## The density of YTaCl8 (P2) as a function of share of Cl replaced by Br

At which share of Cl replaced by Br does the density of YTaCl8 (P2) reach 3.46 g/cm³, within 0.07 g/cm³? We answer this with PBE+D3(BJ) calculations in VASP. Only the settings 0, 25, 62.5, 87.5 and 100 % are available for runs.

We start at 25 % and obtain 3.64 g/cm³.

This is too high, and one run does not show which way to go. A second run at 0 % gives 3.29 g/cm³.

Between the neighbouring settings 0 % and 25 % the result passes the target of 3.46 g/cm³, yet neither falls within the tolerance. The closer one is 0 %, at 3.29 g/cm³. By linear interpolation the target would be reached at about 12 %.